My question here is simple: what pressure brings the volume per atom of LaPd2Ge2 (I4/mmm) to 18.899 Å³, give or take 0.050 Å³? To find out, I ran PET-MAD-S 1.6 calculations in UPET 0.3.1. I could only run the calculations at 0, 2, 4 and 6 GPa, so the answer has to come from those settings.

I began with 6 GPa, which gives 18.268 Å³. So far the value was too low. It is well established that pressure lowers the volume per atom, so the next setting to try was 4 GPa, and it gave 18.574 Å³. A straight line through the last two runs reaches the target at about 1.9 GPa. The nearest setting available is 2 GPa, and it gives 18.911 Å³. This is within the tolerance, so the search is over.